The question addressed here is what biaxial strain in the (001) plane gives K3SbO4 (P-43n) a minimum direct gap of 2.79 eV, to within 0.01 eV. Each step is a calculation with PBEsol, carried out in VASP 6.6.1. The available settings are limited to -4.5, -3, -1.5 and 0 %.

Starting at -1.5 %, the value obtained is 2.77 eV.

The result is under the target, but one run alone gives no direction. At -4.5 %, the value is 2.81 eV.

The last two runs, joined by a straight line, point to about -3.0 %. Taking the nearest available setting, -3 %, gives 2.79 eV.

As this is close enough to the target of 2.79 eV, no further runs were needed.

The table below lists every run described above, in the order in which they were carried out.

| strain (%) | minimum direct gap (eV) |
|---|---|
| -1.5 | 2.77 |
| -4.5 | 2.81 |
| -3 | 2.79 |